We look for the pressure at which Zn5Se2S3 (R3m) has a mean nearest-neighbour distance of 2.320 Å. A difference of 0.001 Å is allowed. The runs use PET-OMAD-S in UPET. The choice is limited to 0, 1, 2 and 3 GPa. A run at a setting in between is not possible.

The first setting is 0 GPa. It gives 2.340 Å. The last run gives a value that is too high. The next setting follows from the fact that pressure usually brings the atoms closer together. It is 1 GPa, and it gives 2.330 Å. A linear estimate puts the target at about 2.0 GPa. We choose the nearest setting, 2 GPa. The run gives 2.320 Å. That is within the tolerance, so the search stops here.